# Finding the strain along [100] under uniaxial stress at which In2AsP (Pmn2_1) reaches a target transverse strain

Our aim is to find the strain along [100] under uniaxial stress at which In2AsP (Pmn2_1) has a transverse strain of 0.14 %, within 0.03 %. To this end we carry out a series of PBE calculations in GPAW 26.7.0. The only settings at which we can run the calculation are -1, -0.5, +0.5 and +1 %.

Our first run is made at -1 % and returns 0.27 %. To correct a value that is too high, we use the fact that a crystal that is stretched in one direction usually shrinks across it. It points to -0.5 % as the next setting, for which we find 0.13 %. This meets the target of 0.14 % within the tolerance, which brings the search to an end.